# Finding the thickness of a film with (010) faces that gives Zn2CdHgS4 (Cm) a chosen minimum direct gap

This search looks for the thickness of a film with (010) faces at which the minimum direct gap of Zn2CdHgS4 (Cm) equals 2.023 eV, to within 0.040 eV. All runs are done with PBEsol in VASP. A run can be set up at 3.9, 5.9, 7.9 and 9.9 Å, but not at any other setting.

The first run, at 3.9 Å, gives 2.410 eV. The result of the first run, taken at an end of the available settings, is too high. This leaves the settings on one side only. With 7.9 Å, the calculation gives 1.794 eV. Since the target falls between the values at 3.9 Å and 7.9 Å, the next setting is 5.9 Å. It gives 2.005 eV. That lies within the tolerance around the target of 2.023 eV. The search stops here.

The runs above are gathered in one table, in the order of calculation.

```
thickness (Å)	minimum direct gap (eV)
3.9	2.410
7.9	1.794
5.9	2.005
```